**Search over biaxial strain in the (0001) plane for a target minimum direct gap of Ca5As3H (P6_3/mcm)**

The question addressed was at what biaxial strain in the (0001) plane the minimum direct gap of Ca5As3H (P6_3/mcm) would be 0.344 eV, with a tolerance of 0.008 eV. It was answered by a series of PBEsol calculations in GPAW 26.7.0. The calculations were restricted to -2, -1, 0, +1 and +2 %, and no other settings were available.

At +1 %, the initial calculation yielded 0.409 eV. The value was above the target. To establish the direction of change, a second run was made at 0 %, and it gave 0.471 eV. The last two results, joined by a straight line, pointed to roughly +2.0 %. Since +2 % was the nearest available setting, the run was made there, giving 0.345 eV. As this was within the tolerance, the search stopped at that point.

All runs from the preceding account are collected in the table below, in chronological order.

```
strain (%)  minimum direct gap (eV)
1                             0.409
0                             0.471
2                             0.345
```